### Crystals that contain silver screened by maximum zone-centre phonon frequency without LO shift

The aim was to find which of 11 crystals that contain silver had a maximum zone-centre phonon frequency without LO shift of 206 cm⁻¹, within 8 cm⁻¹. The maximum zone-centre phonon frequency without LO shift was calculated for one candidate at a time with PET-OMAD-S in UPET 0.3.1. The table below gives the known mean atomic mass of each candidate.

| candidate | structure | mean atomic mass (u) |
|---|---|---|
| In4CuAg | I422 | 105.12 |
| HfAgSi2 | P4/nmm | 85.63 |
| InAgO2 | P6_3/mmc | 63.67 |
| AgAuTe | Fddd | 144.15 |
| LiIn2AgTe4 | I-4 | 106.86 |
| Ag3AuBi3Sb | Pmm2 | 158.66 |
| Ag3AuPd3Sb | Pmmm | 120.20 |
| CaLiAlAg | F-43m | 45.47 |
| TiAgPtRu | F-43m | 112.97 |
| Ag2HgSn | F-43m | 133.76 |
| ScAgSn | half-Heusler | 90.51 |

Earlier results for crystals that contain silver showed that those with a higher mean atomic mass mostly had a lower maximum zone-centre phonon frequency without LO shift. This guided the choice of candidates.

Ag3AuPd3Sb was taken as the first candidate. Its maximum zone-centre phonon frequency without LO shift was 185 cm⁻¹. Since the value was too low, TiAgPtRu was calculated next, as its mean atomic mass of 112.97 u was lower. The result was 201 cm⁻¹. This crystal satisfied the target within the tolerance, and no further candidates were checked.